Goal: find the pressure at which the minimum direct gap of Ga5InAs3P3 (P3m1) reaches 0.36 eV, within 0.02 eV. Calculated with LDA in PySCF. Relaxation was done separately, with PBE. Settings are limited to 0, 1.5, 3 and 4.5 GPa. Other values cannot be run.

Run 1, at 3 GPa, gives 0.49 eV.

Value too high so far. Direction unknown, so tried 4.5 GPa. Got 0.61 eV.

By a straight line through the last two points, the target lies at about 1.4 GPa. The run at 1.5 GPa, the closest setting available, gives 0.37 eV.

This meets the target of 0.36 eV. Done after three runs.